# Adjusting the share of As replaced by Sb to obtain a chosen density for Al3As2P (Cm)

To find out at which share of As replaced by Sb the density of Al3As2P (Cm) equals 3.593 g/cm³ to within 0.020 g/cm³, a series of PBE calculations was run in VASP 6.6.1. Only the settings 0, 25, 50, 75 and 100 % were available for the runs.

The first run, at 25 %, gives 3.345 g/cm³.

The result is below the target, but with only one run it is not clear in which direction to change the setting, so I ran a second calculation at 75 %, giving 3.586 g/cm³.

As this falls within the allowed deviation from 3.593 g/cm³, the search stopped here, having taken two runs in total.